For ScInSiGeO7 (P1), we ask which biaxial strain in the (001) plane gives a band gap of 4.049 eV, with a tolerance of 0.004 eV, and answer it with r2SCAN runs in GPAW. Runs can be performed at -1, -0.5, 0, +0.5 and +1 %, but not at any intermediate setting.

At 0 %, the first result is 4.016 eV.

Too low so far. To see which way to move, we add a run at +0.5 %, giving 3.991 eV.

Drawing a straight line through the latest two points puts the target near -0.66 %. At -0.5 %, the closest setting, the result is 4.035 eV.

By a linear estimate the target lies near -0.82 %. The nearest setting we can use is -1 %, which gives 4.050 eV.

The result falls within the tolerance, and no further runs are needed.

All the runs described above appear in the following table, in the order in which they were made.

```
strain (%),band gap (eV)
0,4.016
0.5,3.991
-0.5,4.035
-1,4.050
```